Finding a crystal with a wanted lattice parameter a among crystals with the Heusler structure

The task is to pick from 13 crystals with the Heusler structure the one whose lattice parameter a is 6.16 Å, to within 0.02 Å. Each candidate in turn is calculated with PET-OMat-S, using UPET 0.3.1.

The candidates and their known mean atomic mass are as follows.

```
candidate  mean atomic mass (u)
NdSmZn2                  106.34
FeRu2Pb                  116.30
MgAlIr2                  108.93
VNi2Pb                    93.88
MnRu2Si                   71.29
VNi2Sb                    72.52
Al2FeRh                   53.18
TiAl2Pt                   74.23
MnFeRh2                   79.15
Ti2PtMo                   96.69
CuAgAu2                  141.34
Ni2CuMo                   69.22
MgZn2Cu                   54.65
```

For crystals with the Heusler structure, earlier results show that a higher mean atomic mass mostly goes with a larger lattice parameter a. This guides the choice.

The first candidate is MnFeRh2. Its lattice parameter a comes out as 6.06 Å.

The value is too low. Next comes VNi2Pb, whose mean atomic mass is higher, at 93.88 u. It gives 6.15 Å.

This is the crystal we looked for.